## Selection of point defects in crystals that contain zirconium by change in volume per atom

Among 15 point defects in crystals that contain zirconium, one is sought whose change in volume per atom lies within 0.10 % of 0.51 %. Candidates are calculated one after the other, using PBE+D3(BJ) in VASP. Below is the distance to the site's neighbours for every candidate. These values were calculated earlier.

| candidate | crystal structure | defect | mean distance to neighbours (Å) |
|---|---|---|---|
| ZrWSe2S2 | P3m1 | 25% Cl | 2.6162 |
| ZrSnSe4 | P2/m | P-doped, cell of 24 atoms | 2.6065 |
| Zr2HfSeS5 | P3m1 | Bi-doped, cell of 36 atoms | 3.1139 |
| ZrCl4 | P2/c | S-doped, cell of 30 atoms | 2.6039 |
| ZrPtS4 | P3m1 | Bi-doped, cell of 24 atoms | 2.7018 |
| ZrTiS4 | P-3m1 | Br-doped, cell of 24 atoms | 2.7464 |
| ZrTiSeS3 | P3m1 | Sb-doped, cell of 24 atoms | 2.7963 |
| ZrHfSe3S | P3m1 | Bi-doped, cell of 24 atoms | 3.0295 |
| ZrHf2Se3S3 | P3m1 | Cl-doped, cell of 36 atoms | 2.6684 |
| ZrHf2Se6 | P-3m1 | Sc-doped, cell of 36 atoms | 2.6757 |
| ZrTiTe3Se | Pm | 16.7% Sb | 2.8881 |
| ZrCl3 | P6_3/mcm | Ta-doped, cell of 24 atoms | 2.4805 |
| ZrTiSe2S2 | P3m1 | I-doped, −3% biaxial strain in the (0001) plane, cell of 24 atoms | 2.8966 |
| ZrHfTeS3 | P3m1 | 3.7% As | 2.6382 |
| ZrSnS4 | P2/m | As-doped, cell of 24 atoms | 2.8453 |

Among point defects in crystals that contain zirconium, those with a larger distance to the site's neighbours mostly have a larger change in volume per atom. The search uses this as a guide.

Sc-doped ZrHf2Se6 is calculated first. It gives −1.19 %.

The result is below the target. The next candidate should have a larger distance to the site's neighbours. I-doped ZrTiSe2S2, at 2.8966 Å, gives 2.00 %.

Linear estimate from the last two results: distance to the site's neighbours of about 2.7934 Å. Nearest remaining candidate: Sb-doped ZrTiSeS3, at 2.7963 Å. Result: 0.45 %.

This crystal is the match. The search took three runs.